This section searches 10 crystals that contain tungsten for a longitudinal speed of sound of 5.917 km/s, with a tolerance of 0.100 km/s. The calculations use PET-OMat-S in UPET and proceed candidate by candidate. For each candidate, the volume per atom is already known from previous calculations. The table below shows these values.

```
candidate,structure,volume per atom (Å³)
CrW3Mo2N6,R3,9.84
Nb3Co6CuW3,Cm,13.38
Co7W,Fm-3m,11.32
Ti2TaW5,I4/mmm,16.31
Na2HfWO6,C2,14.16
TaWSi2Ge2,Amm2,15.05
HfWO4,Pc,11.89
CrWMoC2,R3m,10.99
VWN2,P6_3/mmc,9.43
Zr3W2N5,P-6m2,11.45
```

Among crystals that contain tungsten, a larger volume per atom has in earlier results mostly gone together with a lower longitudinal speed of sound. The search draws on this tendency.

We begin with TaWSi2Ge2, which gives 5.749 km/s. The next candidate, Na2HfWO6, has a smaller volume per atom of 14.16 Å³, since the last result was too low. It gives 4.214 km/s. With Na2HfWO6, the search moves away from the target. The volume per atom clearly does not account for everything. We proceed nonetheless. Since the value is too low, the next candidate should have a smaller volume per atom. For CrWMoC2 (10.99 Å³), the result is 5.939 km/s. This value is close enough to the target of 5.917 km/s. The search among the crystals ends here.